At which biaxial strain in the (10-10) plane does the Fermi velocity of AuPd (R-3m) reach 5.168 ×10⁵ m/s, within 0.007 ×10⁵ m/s? I ran WC calculations in FLEUR MaX-R8.1 to find out. Structures: relaxed earlier with PBEsol, then used as they were. The settings we could run are -1.5, -1, -0.5 and 0 %. Nothing in between was computed.

Run 1 at -0.5 % comes out at 5.129 ×10⁵ m/s. That's too low, and one run doesn't show which way to go, so the next is at -1.5 %. It gives 5.027 ×10⁵ m/s. Drawing a straight line through the last two results puts the target near -0.12 %. I ran the nearest setting, 0 %, and got 5.170 ×10⁵ m/s. Good enough. The search ends here, after three runs in total.